### Which of the films that contain sulfur has the wanted electron affinity?

We search 11 films that contain sulfur for an electron affinity of 3.940 eV, within 0.050 eV, calculating one candidate at a time with HSE06+D3(BJ) in VASP. The calculations start from crystal structures that PBEsol has already relaxed. Earlier calculations give the band gap of each candidate:

```
candidate,crystal structure,film,band gap (eV)
In2S3(0001),R-3c,5.9 Å,2.36
ZnCd4Se2S3(100),Imm2,8.2 Å,2.68
Cd2HgSeS2(11-20),P3m1,6.3 Å,2.27
ZnS(110),zinc blende,7.6 Å,3.72
TeS2(10-11),–,"10 Å, S at the surface",0.75
Zn5Se2S3(110),–,"10 Å, Se at the surface",3.25
BiSbTe2S(010),Cm,8.4 Å,0.99
MgZn3SeS3(010),Cm,9.7 Å,3.73
Ag8SO3(111),–,"11 Å, S at the surface",1.75
CdZnS2(11-20),P3m1,7.9 Å,3.32
Bi2SO2(101),I4/mmm,10.9 Å,2.45
```

Earlier results on films that contain sulfur point to a trend: where the band gap is larger, the electron affinity is mostly smaller. This trend guides the choice.

For Bi2SO2(101), our first candidate, the electron affinity is 2.790 eV. That is too low, so we turn to a crystal with a smaller band gap: TeS2(10-11), with 0.75 eV. It gives 5.082 eV. We fit a straight line to the last two results and read off a band gap of about 1.60 eV. Next is Ag8SO3(111), whose band gap of 1.75 eV is closest. It gives 4.188 eV. A linear estimate from the last two results points to a band gap of about 2.03 eV. We take Cd2HgSeS2(11-20), at 2.27 eV the closest remaining candidate, and obtain 3.970 eV. With this crystal the search is complete after four runs, since it is the one we are looking for.